Tuning the minimum direct gap of Al2Ga3SbAs4 (R3m) through the biaxial strain in the (0001) plane

The aim of this part of the work was to locate the biaxial strain in the (0001) plane for which the minimum direct gap of Al2Ga3SbAs4 (R3m) equals 0.40 eV within a tolerance of 0.01 eV. The calculations were carried out with r2SCAN in VASP. The crystal structures used in these calculations had been relaxed beforehand with PBEsol. Since runs are possible only at 0, +0.8, +1.6 and +2.4 %, the answer is restricted to these values.

We began at +1.6 %, where the calculation yields 0.32 eV. Being too low, this result called for a second run to establish the direction of change. At +0.8 %, we obtain 0.36 eV. From a linear estimate through the previous two runs, the target should lie at about 0.00 %. The closest setting that can be used is 0 %, and it gives 0.40 eV. The result is thus within the tolerance, and the search concluded after three runs in total.